Question: which of 15 crystals that contain scandium has a minimum direct gap of 1.962 eV, within 0.200 eV? The minimum direct gap is calculated for one candidate at a time, with PBE in VASP 6.6.1.

Earlier calculations give the formation energy of each candidate:

```
candidate	formation energy (eV/atom)
La3ScCl4O4 (I4mm)	-3.091
ScAlO3 (R3c)	-3.234
LuScF6 (P-3m1)	-3.969
ScAlN2 (C2)	-1.456
Y2ScBN4 (Pmm2)	-0.856
ScBO3 (Pmmn)	-2.948
KScZn2F8 (Cm)	-2.844
LaScF6 (P2/m)	-3.889
Sc3GaO6 (Cm)	-3.032
Sc4GaN5 (R-3m)	-1.516
Sr2ScTaO6 (P4/mmm)	-3.147
LaLu2ScO6 (P3m1)	-3.462
LiScS2 (R3m)	-1.524
La2ScInO6 (P4/mmm)	-2.773
SrSc2PbO6 (R32)	-2.536
```

Earlier results for crystals that contain scandium show that those with a higher formation energy mostly have a smaller minimum direct gap. This guides the choice. First candidate: LuScF6, with a minimum direct gap of 5.849 eV. To bring the value down, LiScS2 is chosen (formation energy −1.524 eV/atom, higher). Result: 2.638 eV. The last two results, joined by a straight line, point to a formation energy of about −1.009 eV/atom. Taking Y2ScBN4, at −0.856 eV/atom, gives 0.289 eV. On a linear estimate, the required formation energy is about −1.332 eV/atom. The nearest remaining crystal, ScAlN2 with −1.456 eV/atom, gives 1.915 eV. Match found. The search ends with this crystal.